**The volume per atom of NiPdGe2 (Pmn2_1) as a function of biaxial strain in the (001) plane, and where it hits the target**

Target: a volume per atom of 14.38 Å³ for NiPdGe2 (Pmn2_1), with a tolerance of 0.02 Å³. The setting to vary is the biaxial strain in the (001) plane, and the calculations use PBEsol in VASP. The settings available for the runs are -4.5, -3, -1.5 and 0 %, and no others.

The first run, at 0 %, gives 14.55 Å³. The current value is too high. From physics, stretching a crystal usually gives it more volume. That points us to -3 %, and the run gives 14.21 Å³. A linear estimate based on the last two runs gives -1.5 %. Next is -1.5 %, the closest available setting, with a result of 14.37 Å³. The result matches the target within the tolerance, so we stop here.